Searching among films that contain oxygen for a chosen electron affinity

In this example we have 17 films that contain oxygen and want to find one whose electron affinity is 4.26 eV, within 0.20 eV. The electron affinity is calculated for one candidate at a time, using HSE03 in VASP 6.6.1. The structures used here were not relaxed with the same method but had been relaxed beforehand with PBE.

The band gap of each candidate is already known from earlier calculations, and the table below lists it.

```
candidate       crystal structure                    film  band gap (eV)
SiGeO4(100)                  Cmmm                  12.3 Å            4.0
TiGeO4(010)                  Cmmm                  16.3 Å            2.3
Mg2As2O7(110)                C2/m                  15.5 Å            4.8
HfTiO4(100)                 I-4m2                   3.9 Å            5.0
MgO(110)                rock salt                  22.5 Å            3.2
ZnCdO2(11-20)                P3m1                   6.9 Å            2.0
ZrO2(100)                P4_2/nmc                   9.1 Å            4.1
GeO2(001)                P4_12_12                  11.0 Å            3.4
TiO2(001)                    C2/m                  12.7 Å            3.8
SiGeN2O(010)                   Cm                   4.5 Å            1.5
HfO2(010)                  P2_1/c                   7.8 Å            2.8
LaAuO2(11-20)                R-3m                   3.9 Å            4.0
TeO2(010)              P2_12_12_1                  10.2 Å            3.8
ZrTiO4(100)                 I-4m2                   7.8 Å            4.2
Cu2O(111)                   Pn-3m                   5.0 Å            1.7
ZrHfO4(010)                  Pmmn                   7.2 Å            4.9
Zr3Hf2O10(100)                  –  9 Å, Hf at the surface            4.2
```

We can let earlier results guide the search. Among films that contain oxygen, those with a larger band gap have mostly shown a smaller electron affinity. To get started, we calculate TeO2(010) and obtain 2.72 eV. To bring the value up toward the target, we pick a crystal with a smaller band gap, namely HfO2(010) with 2.8 eV. It yields 1.81 eV. With HfO2(010), the value went the wrong way, so the band gap cannot be the only thing that counts. The search goes on. Since the result is too low, the next candidate should have a smaller band gap. Cu2O(111), at 1.7 eV, gives 4.23 eV. This crystal therefore meets the target of 4.26 eV within the tolerance, and the search stops after three runs.